**Biaxial strain in the (0001) plane needed for a given volume per atom in ZrV5CN5 (P3m1)**

This search varies the biaxial strain in the (0001) plane for ZrV5CN5 (P3m1). The target is a volume per atom of 8.836 Å³, give or take 0.020 Å³. The calculations use PBEsol in VASP 6.6.1. The runs are limited to -1, 0, +1 and +2 %.

First run: at +2 %, the value is 9.247 Å³. The value so far is too high. We know that stretching a crystal usually gives it more volume. This points to 0 % as the next setting. It gives 8.977 Å³. A straight line through the last two runs reaches the target at about −1.0 %. The nearest available setting is −1 %. It gives 8.843 Å³. This falls within the tolerance of the target value, 8.836 Å³. The search ends after three runs.